The question addressed here is which biaxial strain in the (0001) plane yields a Fermi velocity of 4.584 ×10⁵ m/s for NbN (NiAs type), within 0.004 ×10⁵ m/s. It is answered by PBE calculations in GPAW. Only the settings -1, 0, +1 and +2 % could be sampled in the runs.

Starting at 0 %, the calculation yields 4.525 ×10⁵ m/s.

As the value is too low and one run gives no indication of the direction to take, the calculation is repeated at +2 %, yielding 4.591 ×10⁵ m/s.

A setting between 0 % and +2 % is required, since the target lies between their results. At +1 %, 4.572 ×10⁵ m/s is obtained.

Between the neighbouring settings +1 % and +2 %, the calculated values enclose the target of 4.584 ×10⁵ m/s, yet neither is close enough to it. Of the two, +2 % is closer, giving 4.591 ×10⁵ m/s. The target is estimated by linear interpolation to be reached near +1.6 %.